# A target volume per atom among crystals of space group P3m1 that contain oxygen

Which of 12 crystals of space group P3m1 that contain oxygen has a volume per atom of 12.5 Å³, within 0.1 Å³? To find out, we run vdW-DF-C09 calculations in SIESTA, one candidate per run. For every candidate, we already know the mean atomic mass, listed here:

| candidate | mean atomic mass (u) |
|---|---|
| MgZnO2 | 30.42 |
| LaYO3 | 55.16 |
| ZnHgO2 | 74.49 |
| Zn2CdO3 | 48.53 |
| MgZn2O3 | 33.84 |
| Zn5CuO6 | 40.54 |
| ZnGeO2 | 42.50 |
| Zn5CdO6 | 44.61 |
| ZnSnO2 | 54.02 |
| MgZn5O6 | 37.27 |
| ZnCdO2 | 52.45 |
| Zn2CuO3 | 40.38 |

We can lean on earlier results here. For crystals of space group P3m1 that contain oxygen, a higher mean atomic mass mostly comes with a larger volume per atom. The search opens with MgZnO2, with a volume per atom of 12.0 Å³. Below the target. Next is MgZn2O3, whose mean atomic mass is higher at 33.84 u, giving 11.9 Å³. So MgZn2O3 is a step the wrong way, which tells us there's more to this than the mean atomic mass. Since the value falls short of the target, Zn2CuO3 follows, with a higher mean atomic mass (40.38 u) and a result of 11.6 Å³. That didn't go as expected. With Zn2CuO3 we landed further from the target, so clearly the mean atomic mass isn't all that matters. Since the result is below the target, we pick a crystal with a higher mean atomic mass, namely Zn2CdO3 (48.53 u). It gives 13.2 Å³. A linear estimate from the last two results suggests a mean atomic mass of roughly 44.96 u. The nearest remaining candidate is Zn5CdO6, with 44.61 u, and it gives 12.5 Å³. So this is the crystal we were looking for.